At which pressure does CoSi (P2_13) reach a density of 6.91 g/cm³, within 0.01 g/cm³? I worked this out with r2SCAN calculations in GPAW 26.7.0. Keep in mind that the calculations can only be done at 0, 4, 8 and 12 GPa.

Starting at 0 GPa, the calculation gave 6.80 g/cm³.

With the current value too low, and given that pressure raises the density, the sensible next step was 4 GPa. It produced 6.91 g/cm³.

Since that falls inside the tolerance, no further runs were needed. In total it took two runs.